Here it is shown how one of 11 crystals of space group P-3m1 can be found with a maximum zone-centre phonon frequency without LO shift within 10 cm⁻¹ of 514 cm⁻¹. Each calculation is made with PBEsol in CP2K and covers a single candidate.

The table below gives the volume per atom for each candidate, as obtained in earlier calculations.

```
candidate  volume per atom (Å³)
Bi2SbS3                    24.4
ZrPb2O6                    12.5
SrZn2N2                    13.3
RbAgCl2                    26.8
Zn2PbN2                    13.9
Hf2As2S                    22.1
CsMo2BiO8                  22.4
Pt3Bi2                     22.5
AlAuSe2                    19.9
CsLiI2                     39.2
ScGa2InS6                  20.8
```

Earlier results for crystals of space group P-3m1 show that those with a larger volume per atom mostly have a lower maximum zone-centre phonon frequency without LO shift. This is used to guide the choice of the next candidate.

The search is started with Hf2As2S. Its maximum zone-centre phonon frequency without LO shift comes out as 266 cm⁻¹. A smaller volume per atom should bring the value up, so SrZn2N2 is chosen, with 13.3 Å³. Its result is 455 cm⁻¹. The result lies below the target. For this reason ZrPb2O6 is taken next, as its volume per atom is smaller (12.5 Å³). A value of 511 cm⁻¹ is obtained. The target, 514 cm⁻¹, is met within the tolerance, so the search ends with this crystal after three runs.